This search looks for the strain along [0001] under uniaxial stress that gives Al2Ga (CdI2 type) a maximum zone-centre phonon frequency without LO shift of 246.46 cm⁻¹, with a tolerance of 2.00 cm⁻¹. All runs use PBE in GPAW 26.7.0. Runs are available only at -1.5, 0, +1.5 and +3 %.

Starting at +3 % gives a value of 234.09 cm⁻¹. Run one, at the end of the available range, fell short of the target. This left settings on a single side only. The next choice was +1.5 %, with a result of 245.75 cm⁻¹. This meets the target of 246.46 cm⁻¹ within the tolerance, and the search stops after two runs.